Here we're looking for the biaxial strain in the (001) plane that gives Si2SnO6 (C222) an in-plane stress of 1.1 GPa, within 0.1 GPa. The calculations are done with PBEsol in VASP. The runs are limited to -1.6, -0.8, +0.8 and +1.6 %, with nothing in between.

We start at −0.8 % and get −0.7 GPa. The value so far is too low, and we know that more stretching needs more tensile stress. That points us to +1.6 %, which gives 1.4 GPa. The target lies between the results at −0.8 % and +1.6 %, so we try +0.8 %, which sits between them. It gives 0.7 GPa. Neither +0.8 % nor +1.6 % gets within the tolerance of the target, even though 1.1 GPa falls between their results and there is no setting in between. Of the two, +1.6 % comes closest, at 1.4 GPa. Drawing a line between them, we'd expect to reach the target near +1.26 %.

All the runs we just went through are collected below, in the order they were made.

```
strain (%),in-plane stress (GPa)
-0.8,-0.7
1.6,1.4
0.8,0.7
```